This entry searches 12 films that contain tin for one whose band gap is 1.00 eV to within 0.07 eV. Candidates are calculated one after another with PBE, using VASP 6.6.1. The table below lists the mean nearest-neighbour distance for each candidate, taken from earlier calculations.

```
candidate         crystal structure                     film  mean nearest-neighbour distance (Å)
SnSiO4(110)                I4_1/amd                    7.0 Å                               1.7423
TiCuSn(10-10)                P6_3mc                   11.5 Å                               2.6729
AlNi3CuSn(001)                    –  13 Å, Al at the surface                               2.4852
GeSnO4(010)                  P2_1/c                    5.0 Å                               1.8597
GeSn2Pb(11-20)                 P3m1                    9.2 Å                               2.7633
CdSnP2(11-20)                   R3m                    6.3 Å                               2.5033
BaAg2SnSe4(001)                I222                    8.6 Å                               2.6629
CuAuSn2(001)                   Pnnm                    8.7 Å                               2.7097
HfSnO4(110)                    C2/m                   11.3 Å                               2.0287
Mg3SnPb2Se6(010)               C2/m                   12.4 Å                               2.6966
MgSnN2(11-20)                 P-6m2                    3.7 Å                               2.0996
CdSnO3(100)                    C2/m                    5.8 Å                               2.1223
```

Among films that contain tin, a larger mean nearest-neighbour distance has generally gone together with a smaller band gap in earlier results, which helps to decide which candidate to try.

The search opens with Mg3SnPb2Se6(010), for which the result is 0.86 eV.

That is too low, so a crystal with a smaller mean nearest-neighbour distance is chosen next: BaAg2SnSe4(001), whose mean nearest-neighbour distance is 2.6629 Å. It gives 0.98 eV.

The result lies within the allowed deviation from the target, and this crystal ends the search.